Finding a chosen band gap among crystals of three elements

The target is a band gap of 1.223 eV, within 0.200 eV. There are 11 crystals of three elements to choose from. Candidates are calculated one by one, using HSE03 in VASP. A separate method was used for the structures. They were relaxed with PBE first.

The table lists the mean atomic mass of each candidate. These values are already known.

| candidate | mean atomic mass (u) |
|---|---|
| GaIn3As4 (P-43m) | 89 |
| HfSiO4 (C2) | 45 |
| Li6BiAs (P4/mmm) | 41 |
| GaInSb2 (P3m1) | 107 |
| HgZnTe2 (R3m) | 130 |
| HfSiO4 (P6_3mc) | 45 |
| Si2GeO6 (C2) | 25 |
| Zr3HfO8 (C2/c) | 48 |
| Li4ICl3 (R-3m) | 33 |
| ScInN2 (P4/nmm) | 47 |
| MgSiSb2 (Pna2_1) | 74 |

Earlier results for crystals of three elements show a trend. Those with a higher mean atomic mass mostly have a smaller band gap. This guides the choice.

Start with HgZnTe2. The calculation gives 0.435 eV. The result is below the target. A crystal with a lower mean atomic mass is needed. GaInSb2 has a mean atomic mass of 107 u, and it gives 0.000 eV. The result for GaInSb2 moved away from the target. This goes against the rule of thumb. So the mean atomic mass is not all that counts. The search goes on. To raise the value, the search moves to a lower mean atomic mass and takes GaIn3As4 (89 u), which gives 0.166 eV. This lies below the target. A lower mean atomic mass should help. MgSiSb2 is taken next, with a mean atomic mass of 74 u. The result is 1.164 eV. This is the crystal we were looking for.